Among 13 films with (11-20) faces, one is sought whose ionisation energy equals 4.5 eV to within 0.1 eV. Candidates are calculated in turn with PBEsol, using VASP. For each of the candidates, the band gap is already known from previous calculations and is shown below.

| candidate | crystal structure | film | band gap (eV) |
|---|---|---|---|
| Sr2PH(11-20) | P3m1 | 6.6 Å | 1.046 |
| AlGaO3(11-20) | R3c | 7.3 Å | 2.257 |
| GeSn4Te4Se(11-20) | R3m | 6.5 Å | 0.292 |
| AlInP2(11-20) | R3m | 8.0 Å | 1.378 |
| GaIn3P4(11-20) | R3m | 8.2 Å | 1.276 |
| In2CS(11-20) | R3m | 5.7 Å | 0.434 |
| CdS(11-20) | wurtzite | 8.2 Å | 1.871 |
| TlSbPBr(11-20) | R3m | 4.0 Å | 1.092 |
| AlGa2InSb4(11-20) | P3m1 | 8.8 Å | 0.927 |
| MgSnN2(11-20) | P3m1 | 3.4 Å | 1.267 |
| K2BrCl(11-20) | R-3m | 6.8 Å | 3.898 |
| MgCdS2(11-20) | R3m | 4.1 Å | 2.776 |
| AlGaSbAs(11-20) | P3m1 | 8.3 Å | 0.984 |

Earlier results for films with (11-20) faces show that those with a larger band gap mostly have a higher ionisation energy. This guides the choice of candidates. Starting with CdS(11-20), one obtains an ionisation energy of 6.1 eV. Being too high, this result points to a crystal with a smaller band gap. The choice falls on GeSn4Te4Se(11-20) (0.292 eV), which yields 4.5 eV. With 4.5 eV, GeSn4Te4Se(11-20) reaches the target after two runs.